# Finding the biaxial strain in the (001) plane that gives ZnS (zinc blende) a chosen in-plane stress

I tried to determine the biaxial strain in the (001) plane at which ZnS (zinc blende) reaches an in-plane stress of 1.1 GPa, allowing a deviation of 0.2 GPa. All runs were done with Stillinger-Weber in LAMMPS. The settings available to me were -2.4, -1.2, +1.2 and +2.4 %, and no others.

I started at -1.2 % and got -1.2 GPa. The value so far was too low. Since more stretching needs more tensile stress, I moved to +2.4 %, which gave 2.0 GPa. From a linear estimate based on the last two runs, the target should be at about +1.4 %. I ran the closest available setting, +1.2 %, and got 1.0 GPa. That is close enough to the target of 1.1 GPa, and the search ended after three runs.